For ZrTiSe4 (single layer), the lattice parameter b is to be brought to 6.48 Å within 0.02 Å by choosing the share of Se replaced by Te. Runs use PBE in VASP 6.6.1. The choice is restricted to 0, 25, 50, 75 and 100 %.

A first run is made at 50 %. It gives 6.55 Å. Too high. The direction is not yet known, so a second run is made at 75 %. It gives 6.64 Å. On a linear estimate the target lies at about 31 %. The nearest setting that can be used is 25 %. It gives 6.47 Å. This lies close enough to the target of 6.48 Å, and the search stops after three runs.